The aim is to find, among 8 crystals of space group Pmc2_1, a crystal whose effective electron mass is 0.22 mₑ to within 0.02 mₑ. The effective electron mass was computed with PBEsol in GPAW, one candidate at a time. Earlier calculations give the minimum direct gap of every candidate. These values are collected in the table below.

```
candidate   minimum direct gap (eV)
ZnAlNO                        2.319
MgAlNO                        3.156
SrCaH4                        3.608
TaSbO5                        2.163
AlCdNO                        1.455
Mg3ZnSi2O8                    4.181
GeSnSeS                       0.811
AlBN2                         4.555
```

In earlier results for crystals of space group Pmc2_1, the minimum direct gap and the effective electron mass mostly rise together, so that a larger minimum direct gap goes with a larger effective electron mass. We use this to pick candidates.

The search begins with AlBN2. Its effective electron mass is 0.69 mₑ. This is above the target, so we turned to AlCdNO, whose minimum direct gap of 1.455 eV is smaller. Its result is 0.21 mₑ. The search is complete: this is the crystal being looked for.